Which of 11 films with (111) faces has an ionisation energy of 5.22 eV, within 0.10 eV? We calculate the ionisation energy one candidate at a time with HSE06@PBE in GPAW 26.7.0. Before the calculations, the structures were relaxed with PBEsol. Here is the band gap of each candidate, taken from earlier calculations.

| candidate | crystal structure | film | band gap (eV) |
|---|---|---|---|
| CaBrCl(111) | – | 8 Å, Br at the surface | 6.244 |
| CaClF(111) | – | 8 Å, F at the surface | 6.406 |
| Na2S(111) | – | 11 Å, Na at the surface | 3.367 |
| Li2O(111) | antifluorite | 10.6 Å | 4.323 |
| Si4Br(111) | – | 13 Å, H-capped, Br at the surface | 1.472 |
| KNa3O2(111) | – | 13 Å, K at the surface | 1.812 |
| Cs2TeI6(111) | Fm-3m | 6.7 Å | 2.293 |
| Na2Te(111) | antifluorite | 8.4 Å | 2.916 |
| CaICl(111) | – | 8 Å, I at the surface | 5.591 |
| Cs2TeCl6(111) | Fm-3m | 12.1 Å | 3.503 |
| Li2Te(111) | antifluorite | 11.2 Å | 3.489 |

Earlier results for films with (111) faces show that a larger band gap mostly goes with a higher ionisation energy. This guides the choice.

We calculate KNa3O2(111) first and get 2.93 eV.

Too low. Next is Li2O(111), whose band gap is larger, at 4.323 eV. The result is 5.21 eV.

The result meets the target of 5.22 eV, so this is our crystal.